Question: which of 14 crystals that contain sulfur has a maximum zone-centre phonon frequency without LO shift of 230 cm⁻¹, within 9 cm⁻¹? The maximum zone-centre phonon frequency without LO shift is calculated with AM05 in SIESTA, one candidate at a time.

Candidates and their known mean atomic mass:

```
candidate   structure  mean atomic mass (u)
Cu2HgGeS4       I-42m                    66
CdZnS2           P3m1                    60
Cu2PbS2        I4/mmm                    80
Ge2SeS           R-3m                    64
SrCuBiS3         Cmcm                    76
Mg3PbSe2S2       Cmmm                    63
Mg3HgSe2S2       Cmm2                    62
Zn5TeSe2S2      I-4m2                    68
MgPbSeS           R3m                    86
Na2AlGaS4         I-4                    34
Ge3SeS2         P-3m1                    60
YS          rock salt                    60
ZrHfTiSiS8        I-4                    50
VSnS4            Cmmm                    50
```

For crystals that contain sulfur, earlier results indicate that the maximum zone-centre phonon frequency without LO shift is mostly lower where the mean atomic mass is higher. The search uses this to decide which candidate to try.

First candidate: ZrHfTiSiS8, with 493 cm⁻¹. The result is above the target. MgPbSeS has a higher mean atomic mass (86 u) and is tried next. It gives 233 cm⁻¹. This is the crystal searched for. The search ends.